### Minimum direct gap of Mg2Cd4Se3S3 (P3m1) as a function of pressure

At which pressure does the minimum direct gap of Mg2Cd4Se3S3 (P3m1) reach 1.193 eV, within 0.010 eV? We answer this with calculations using PBEsol in GPAW 26.7.0. Runs can be done at 0, 2, 4, 6 and 8 GPa, and at no other setting.

Starting at 6 GPa, the calculation gives 1.145 eV. This is too low. One run does not show which direction to go, so a second run is made at 4 GPa. It gives 1.099 eV. A linear estimate from the last two runs puts the target near 8.1 GPa. We use the closest available setting, 8 GPa. It gives 1.187 eV. This result is within the tolerance, and the search ends after three runs.